To find an electron affinity of 4.20 eV, within 0.04 eV, among 12 films that contain tellurium, I ran PBEsol calculations in GPAW with local orbitals for one candidate after another. The crystal structures had been relaxed with r2SCAN before these calculations.

The table below gives the band gap of the candidates, taken from earlier calculations.

```
candidate          crystal structure    film  band gap (eV)
ZnCd2Te2Se(010)                 Imm2   6.6 Å            1.2
PbTe(010)                  NiAs type  15.5 Å            0.4
ZnHgTeSe(11-20)                 P3m1   6.5 Å            1.4
HgCdTe2(11-20)                  P3m1   9.2 Å            1.2
Ge6TeSe5(010)                     Cm  17.8 Å            0.6
Ge2BiSbTe5(010)                   Cm   9.1 Å            0.2
Sc2GeTe4(100)                  I-4m2   8.7 Å            0.6
YTeCl(11-20)                  P6_3mc   6.4 Å            1.5
SnPbTe2(110)                  P4/mmm   6.4 Å            0.8
RbInTe2(101)                  I4/mcm  11.3 Å            1.4
Zn5Te4Se(010)                     Cm   4.2 Å            2.6
GeSn2Te2Se(11-20)               P3m1   8.5 Å            0.8
```

Among films that contain tellurium, a larger band gap has generally gone together with a smaller electron affinity in earlier results. The selection here is guided accordingly. The first candidate is HgCdTe2(11-20), with a calculated electron affinity of 4.03 eV. The value is too low. Moving to a smaller band gap, the next candidate was SnPbTe2(110), with 0.8 eV, and it gave 3.44 eV. This result for SnPbTe2(110) runs against the expected trend, so the band gap cannot be relied on entirely. Since the result is below the target, I chose a crystal with a smaller band gap, namely Ge2BiSbTe5(010) (0.2 eV), which gave 4.35 eV. A linear estimate from the last two points places the target near a band gap of 0.3 eV. The closest remaining candidate is PbTe(010), at 0.4 eV, which yielded 4.19 eV. This crystal is accordingly the one that was being looked for, and no further candidates need to be examined.